So here's the problem: for NbMoSi2Ge2 (Pm), what biaxial strain in the (001) plane gives a volume per atom of 15.71 Å³, to within 0.04 Å³? We'll work it out with r2SCAN calculations in VASP. The set of possible runs is limited to -1.5, -0.75, 0, +0.75 and +1.5 %.

The first run, at 0 %, gives 15.52 Å³. The current value is too low. It is known that stretching a crystal usually gives it more volume. Following that, the next setting is +0.75 %, with a result of 15.70 Å³. Since this is within the tolerance of the target value, there is no need for another run.